To find the biaxial strain in the (0001) plane at which the density of In6AgHg (P-6m2) is 8.641 g/cm³, within 0.009 g/cm³, I ran a series of calculations with PBEsol in VASP. I should add that I can only run the calculations at -1.5, -1, -0.5 and 0 % and at nothing in between.

My starting point was 0 %, and the result there was 8.624 g/cm³.

Since the value was too low and stretching a crystal usually lowers its density, the sensible next step was -1 %. It gave 8.716 g/cm³.

The results at -1 % and 0 % lie on either side of the target, so I ran -0.5 %, which sits between them. It came out at 8.667 g/cm³.

No setting reached the target in the end. -0.5 % and 0 % are neighbours among the available settings, and 8.641 g/cm³ lies between their results, yet neither result falls within the tolerance. The closer of the two is 0 %, with 8.624 g/cm³, and a straight line between them reaches the target at about -0.20 %.